We want the biaxial strain in the (001) plane at which NbWO5 (Amm2) has an in-plane stress of 10.97 GPa, give or take 1.00 GPa. To find it we run PBEsol calculations with Quantum ESPRESSO. What we have to work with is a fixed set of settings, namely -2.4, -1.2, +1.2 and +2.4 %.

First we try -1.2 %. That gives -5.97 GPa.

What we have so far is too low. Physics helps here: more stretching needs more tensile stress. Following that, the next setting is +1.2 %, and it gives 5.77 GPa.

A straight line through the last two runs reaches the target at about +2.3 %. The nearest setting we can use is +2.4 %, and it gives 10.78 GPa.

So we have hit the target of 10.97 GPa within the tolerance, and it took three runs in total.